A surface energy of 1.78 J/m², to within 0.08 J/m², is wanted from among 15 films that contain lutetium. The surface energy is worked out in MACE with MACE-MPA-0, one crystal at a time.

The table lists the mean nearest-neighbour distance for each candidate, taken from earlier calculations.

```
candidate      crystal structure    film  mean nearest-neighbour distance (Å)
LuYO3(11-20)                P3m1   7.3 Å                                 2.15
LuPtBi(110)         half-Heusler  11.8 Å                                 2.81
LuBi(001)              rock salt  12.5 Å                                 3.06
Lu3InN4(010)                C2/m   6.7 Å                                 2.19
LuScO3(001)                 C2/m  11.7 Å                                 2.11
LuB2(11-20)               P6/mmm   9.6 Å                                 2.04
LuS(110)               rock salt   5.6 Å                                 2.69
LuAlO3(11-20)                R3c  10.5 Å                                 1.92
LuNi4P2(001)            P4_2/mnm   5.3 Å                                 2.30
LuNiSb(110)         half-Heusler   6.6 Å                                 2.62
Lu2Si2O7(110)               C2/m   5.3 Å                                 1.74
LuRuB4(010)                 Pbam   5.7 Å                                 1.92
LuTaO4(001)                 P2/c   5.2 Å                                 1.93
LuNi2Ge2(100)             I4/mmm   6.0 Å                                 2.45
NaLuSeS(100)              I4_1md  11.2 Å                                 2.71
```

Among films that contain lutetium, a larger mean nearest-neighbour distance has mostly gone with a lower surface energy in earlier results. The search uses this as a guide, within films that contain lutetium.

The search starts with LuRuB4(010), whose surface energy comes out at 2.63 J/m². Too high. The next candidate should have a larger mean nearest-neighbour distance, so LuNi2Ge2(100) (2.45 Å) is tried. It gives 1.34 J/m². Linear estimate from the last two results: a mean nearest-neighbour distance of about 2.27 Å. The closest remaining candidate is LuNi4P2(001), at 2.30 Å. It gives 1.81 J/m². This is the crystal in question, and the search ends.